Calculations with GFN1-xTB in tblite are used to find at which share of Ta replaced by Hf the density of TaSi3C4 (P3m1) equals 5.23 g/cm³, within 0.02 g/cm³. Calculations are available only at 0, 33.3, 66.7 and 100 %.

The first run, at 100 %, gives 5.15 g/cm³. The search began at the end of the range of settings, where the result came out too low. This leaves settings on one side only. With 66.7 % the calculation gives 5.22 g/cm³. This meets the target of 5.23 g/cm³ within the tolerance, which ends the search.